## Finding a crystal with a given density among crystals that contain ruthenium

This search looks among 11 crystals that contain ruthenium for a density of 14.04 g/cm³ within 0.40 g/cm³. Candidates are taken one by one, and each is calculated with PBE in VASP.

The following table lists the candidates together with their known mean atomic mass.

| candidate | mean atomic mass (u) |
|---|---|
| IrRu4 (I4/m) | 119 |
| RuSiGe3 (P4/mmm) | 69 |
| Ir2Ru (CdI2 type) | 162 |
| K2AlRu4 (P4mm) | 73 |
| Tl2Ru (I4/mmm) | 170 |
| AlGa3Ru (P4mm) | 67 |
| Al3Ru2 (P6_3/m) | 57 |
| Al4RuGe (F-43m) | 47 |
| KRu4O (F-43m) | 77 |
| Ru3B2 (P6/mmm) | 65 |
| KRuP3 (cubic perovskite) | 47 |

We can use a trend from earlier results for crystals that contain ruthenium: those with a higher mean atomic mass mostly show a higher density. We start with AlGa3Ru, which gives 5.07 g/cm³. Since the result is below the target, the next candidate should have a higher mean atomic mass. We choose Ir2Ru (162 u), which gives 18.83 g/cm³. From a straight line through the two most recent results, the target corresponds to a mean atomic mass of about 129 u. The closest remaining crystal is IrRu4 (119 u), with a result of 14.18 g/cm³. This matches the target of 14.04 g/cm³ within the tolerance, so this crystal is the one we were looking for, found after three runs.